Screening crystals of three elements to match a target maximum zone-centre phonon frequency without LO shift

In this example we had 13 crystals of three elements and wanted to find one with a maximum zone-centre phonon frequency without LO shift of 340.49 cm⁻¹, within 30.00 cm⁻¹. We calculated the maximum zone-centre phonon frequency without LO shift with PET-MAD-S 1.6 in UPET 0.3.1, one candidate at a time. The mean nearest-neighbour distance of each candidate was already known from earlier calculations. We listed these values in the table below.

| candidate | structure | mean nearest-neighbour distance (Å) |
|---|---|---|
| Zn3Te2Se | I-4m2 | 2.56 |
| TiMo3N2 | Imm2 | 2.09 |
| Ge4Se3S | P4/mmm | 2.77 |
| Si2Ge3C5 | Cm | 1.82 |
| CrW3O12 | Pmm2 | 1.77 |
| LaZn3Si2 | P6/mmm | 2.67 |
| Zr2CN | P-3m1 | 2.32 |
| HfCuN2 | P3m1 | 1.99 |
| ZnCuSn | Fmmm | 2.65 |
| V2SeS | P-6m2 | 2.41 |
| LaPd2Ge2 | I4/mmm | 2.68 |
| WMo3N4 | P2/m | 2.17 |
| KAl2Ga | F-43m | 3.05 |

Among crystals of three elements, a larger mean nearest-neighbour distance had mostly gone together with a lower maximum zone-centre phonon frequency without LO shift in earlier results. This pattern helped us decide which candidate to try.

1. We started with Zn3Te2Se. Its maximum zone-centre phonon frequency without LO shift was 203.87 cm⁻¹.
2. We were below the target. Following the rule of thumb, we tried Zr2CN, whose mean nearest-neighbour distance of 2.32 Å is smaller. The result was 673.06 cm⁻¹.
3. Using a linear estimate from the last two results, we expected the target at a mean nearest-neighbour distance of about 2.49 Å. Among the remaining candidates, V2SeS was nearest, at 2.41 Å. It gave 348.06 cm⁻¹.

That was close enough, and we had found the crystal we were after.